Among 8 crystals of space group P4/mmm, we look for one with a maximum zone-centre phonon frequency without LO shift of 93.84 cm⁻¹, within 20.00 cm⁻¹. We calculate candidates one by one with SCAN in VASP.

Previous calculations supply the volume per atom for all candidates, which the table shows.

```
candidate  volume per atom (Å³)
Pb2TeS                   30.573
TiAl                     16.041
MgZrAl2O6                 9.441
Ba2ZrPbO6                15.235
YScN2                    13.128
CaZrAl2O6                 9.679
ZrAl2PbO6                10.069
SrZrAl2O6                 9.966
```

Earlier results on crystals of space group P4/mmm point to a trend: where the volume per atom is larger, the maximum zone-centre phonon frequency without LO shift is mostly lower. This trend guides the choice.

1. The first candidate is MgZrAl2O6. It gives 893.80 cm⁻¹.
2. We need a lower value, so we choose Pb2TeS, with a larger volume per atom of 30.573 Å³. Its result is 89.50 cm⁻¹.

This is the crystal we are looking for, so the search stops here.